**Adjusting the pressure to set the mean nearest-neighbour distance of ZnSe (zinc blende)**

In this section, the pressure was sought at which the mean nearest-neighbour distance of ZnSe (zinc blende) reached 2.464 Å to within 0.001 Å. The runs were made with PET-OMat-S in UPET 0.3.1. No settings other than 0, 0.5, 1, 1.5 and 2 GPa could be used for the runs.

The value obtained in the first run, at 0 GPa, was 2.485 Å.

The current result was too high. As pressure usually brings the atoms closer together, the setting was moved to 0.5 GPa, where the value came out at 2.478 Å.

A straight line through the two most recent runs met the target at roughly 1.50 GPa. Since 1.5 GPa was the nearest available setting, it was taken next. It gave 2.464 Å.

This lay within the tolerance of the target, and the search ended there after three runs.